This search concerns Sr2AlBiO6 (Fm-3m) and its mean nearest-neighbour distance. The target is 2.0936 Å, with a tolerance of 0.0020 Å. The setting to vary is the pressure, and the runs use r2SCAN in GPAW 26.7.0. The only settings that can be computed are 0, 3, 6 and 9 GPa.

The first run is at 0 GPa. It gives 2.1071 Å. The last value was too high. It is known that pressure usually brings the atoms closer together. We therefore try 6 GPa. With this setting the result is 2.0805 Å.

By a linear estimate, the target lies at about 3.0 GPa. We take the nearest available setting, 3 GPa. The result is 2.0933 Å. The result lies within the tolerance. The search took three runs in total.